At which biaxial strain in the (0001) plane does the maximum atomic spin moment of MnTe (NiAs type) reach 3.75 μB? A deviation of 0.01 μB is allowed. The runs use AM05 in VASP. The settings at which a calculation may be performed are restricted to -1, 0, +1 and +2 %.

The search begins at 0 %. There the value is 3.71 μB. The value is below the target. The direction is not yet known. A second run at +1 % gives 3.75 μB. This result is within the tolerance. In total the search used two runs.